The question here is at which pressure the mean nearest-neighbour distance of Au2S (Pn-3m) reaches 2.3096 Å, within 0.0020 Å. Calculations with PBE in GPAW are used to answer it. Calculations are available only at the following settings: 0, 1, 2 and 4 GPa.

The search opens with a run at 0 GPa, which gives 2.3216 Å. The value so far is too high. Since pressure usually brings the atoms closer together, the next setting to try is 2 GPa, which gives 2.3004 Å. A linear estimate from the last two points puts the target near 1.1 GPa, so we run at 1 GPa, the closest setting, and obtain 2.3106 Å. With that, the target is met within the tolerance, and the search ends.